Target: a volume per atom of 12.59 Å³ for InAlN2 (P3m1), within 0.03 Å³. I vary the biaxial strain in the (0001) plane and calculate with r2SCAN+rVV10, using VASP 6.6.1. Only -1.5, -0.75, 0, +0.75 and +1.5 % can be computed, so I stay with those.

At +0.75 % the result is 12.99 Å³. The value so far is too high. Since stretching a crystal usually gives it more volume, I moved to 0 %, which gave 12.86 Å³. From a straight line through the last two runs: about −1.56 %. Next run at −1.5 %, the closest I can use. Result: 12.58 Å³. This is close enough to 12.59 Å³. The search ends after three runs.